Dependence of the volume per atom of AlPt (P2_13) on pressure

This experiment determines, with EAM in LAMMPS, the pressure at which AlPt (P2_13) has a volume per atom within 0.05 Å³ of 14.28 Å³. The available settings are limited to 0, 3, 6, 9 and 12 GPa, and each run uses one of these.

An initial run at 6 GPa returns 14.75 Å³. The current result is too high. It is known that pressure lowers the volume per atom, so the search moves to 9 GPa, where the value is 14.52 Å³. Drawing a straight line through the two latest results puts the target near 12.1 GPa, so the next run is at 12 GPa. It gives 14.30 Å³. The value is within the tolerance, which ends the search after three runs.